### Cu2AgAu (P3m1): adjusting biaxial strain in the (10-10) plane to reach a chosen volume per atom

We look for the biaxial strain in the (10-10) plane that gives Cu2AgAu (P3m1) a volume per atom of 14.9 Å³, to within 0.1 Å³, using PBEsol in GPAW. We can run the calculations only at -2.4, -1.2, 0, +1.2 and +2.4 %.

We start at 0 % and get 14.5 Å³. The value so far is too low. Since stretching a crystal usually gives it more volume, the next run moves to +2.4 %, which gives 14.9 Å³. Target reached: +2.4 % gives 14.9 Å³. Total: two runs.